**TaC (rock salt): electron mean free path at 300 K against biaxial strain in the (001) plane**

At which biaxial strain in the (001) plane does the electron mean free path at 300 K of TaC (rock salt) come to 4.76 nm? The answer is found by calculations with PBEsol in the unnamed code. A deviation of up to 0.06 nm is accepted. Only the settings -1.6, -0.8, 0, +0.8 and +1.6 % are available for runs.

The starting setting is +0.8 %. The calculated value there is 4.41 nm. This value is too low. A single run does not show which direction raises it. A second run is therefore made at -0.8 %. It gives 5.04 nm. The linear estimate through the two latest points is -0.09 %. Rounded to an available setting, this is 0 %. The calculation there gives 4.75 nm. The target of 4.76 nm is reached within the tolerance. The search stops after three runs.